**Matching a required density within crystals that contain cadmium**

Among 10 crystals that contain cadmium, the aim is a density of 3.9 g/cm³ (tolerance 0.1 g/cm³). Candidates are calculated one by one using PBE+D3(BJ) in Quantum ESPRESSO. Each candidate's mean atomic mass, known in advance, is given in the table.

| candidate | mean atomic mass (u) |
|---|---|
| CdGeBr6 (R3) | 83 |
| CdSnBr6 (R3) | 89 |
| Cd2TeSe (R3m) | 108 |
| ZnCd2Cl6 (C2/m) | 56 |
| Cd6SeS5 (P3m1) | 76 |
| CdHgCl4 (C2/m) | 76 |
| CdHgBr4 (C2/m) | 105 |
| CdHgI4 (C2/m) | 137 |
| CdSbTe3 (C2/m) | 123 |
| CdCl2 (P6_3mc) | 61 |

Earlier results for crystals that contain cadmium show that a higher mean atomic mass mostly goes with a higher density, which guides the choice of candidates. The search begins with CdHgI4. Its calculated density is 6.3 g/cm³. The value is too high. Next comes ZnCd2Cl6, with a lower mean atomic mass of 56 u, giving 3.9 g/cm³. The search concludes with this crystal, which matches the target.